To find where the minimum direct gap of W3MoO12 (I4mm) equals 1.20 eV within 0.01 eV, we vary the strain along [100] under uniaxial stress and calculate each setting with evGW0@r2SCAN in VASP. All crystal structures are relaxed beforehand with r2SCAN. We compute this quantity only at -2.4, -1.2, 0, +1.2 and +2.4 %.

A first calculation at +2.4 % gives 1.11 eV. The search starts at one end of the range, where the value turns out too low. The remaining settings all lie on one side, and the run with 0 % returns 1.21 eV. This result lies within the tolerance, and the search ends.